**Which of the crystals that contain barium reaches a target bulk modulus**

The aim is to find, among 10 crystals that contain barium, a crystal with a bulk modulus of 39.03 GPa within 6.00 GPa. Candidates are calculated one after another with LDA in Quantum ESPRESSO. The table lists the mean nearest-neighbour distance of each candidate, taken from earlier calculations.

| candidate | mean nearest-neighbour distance (Å) |
|---|---|
| BaS (rock salt) | 3.1427 |
| BaHF (half-Heusler) | 2.6423 |
| Ba2TaAlO6 (Fm-3m) | 2.1227 |
| Ba3PbSe4 (Pm-3m) | 3.1968 |
| Ba2AsCl (R-3m) | 3.2042 |
| BaO2 (I4/mmm) | 1.8483 |
| Ba2TeSe (P4/mmm) | 3.3487 |
| BaSr3O4 (Pm-3m) | 2.5920 |
| BaScO2F (P4/mmm) | 2.2167 |
| Ba2TiNbO6 (Fm-3m) | 2.1585 |

For crystals that contain barium, earlier results suggest that the mean nearest-neighbour distance and the bulk modulus tend to move in opposite directions. Candidates with a larger mean nearest-neighbour distance are therefore expected to have a lower bulk modulus.

Calculating Ba2TaAlO6 first gives a bulk modulus of 191.11 GPa. Too high. A larger mean nearest-neighbour distance should help, so Ba2TeSe (3.3487 Å) comes next and yields 39.12 GPa. That matches the target of 39.03 GPa, so this is the crystal that was sought.